### Search over the biaxial strain in the (001) plane for a target density of ScTaO4 (P2/c)

Calculations with BLYP in SIESTA 5.4.2 are used to find the biaxial strain in the (001) plane at which ScTaO4 (P2/c) has a density of 6.81 g/cm³, to within 0.02 g/cm³. Calculations are available for -4.5, -3, -1.5 and 0 % only.

The search is started at 0 %, which gives 6.55 g/cm³. So far the value is too low. -1.5 % is tried next, since stretching a crystal usually lowers its density. It gives 6.67 g/cm³. Linear estimation from the last two results gives about -3.2 %. At -3 %, the nearest setting available, 6.80 g/cm³ is obtained. This is within the tolerance, and the search is ended.